To identify which of 8 films with (10-11) faces that contain nickel had a work function of 4.752 eV within 0.020 eV, the candidates were calculated individually with PBEsol in the unnamed plane-wave code. Earlier calculations had already provided the mean nearest-neighbour distance for each candidate, as shown below.

```
candidate        crystal structure    film  mean nearest-neighbour distance (Å)
Ni2Cu3(10-11)                 R-3m   8.6 Å                                2.418
Co2Ni2Cu(10-11)               R-3m   8.5 Å                                2.381
Fe2Ni3(10-11)                 R-3m   4.3 Å                                2.315
Ni(10-11)                     R-3m  10.5 Å                                2.412
Ni3Au2(10-11)                 R-3m   7.0 Å                                2.463
Ni4Pd(10-11)                  R-3m   8.8 Å                                2.404
AlGa8Ni6(10-11)                R-3  11.1 Å                                2.373
FeNi2Pt2(10-11)               R-3m   4.6 Å                                2.381
```

In earlier results for films with (10-11) faces that contain nickel, crystals whose mean nearest-neighbour distance was larger mostly also had a larger work function. Candidates were chosen with this in mind.

FeNi2Pt2(10-11) was calculated first, and its work function was found to be 5.455 eV.

As the value exceeded the target, the next candidate was Fe2Ni3(10-11), whose mean nearest-neighbour distance was smaller at 2.315 Å. The result was 4.744 eV.

This crystal matched the target of 4.752 eV, and the search ended after two runs.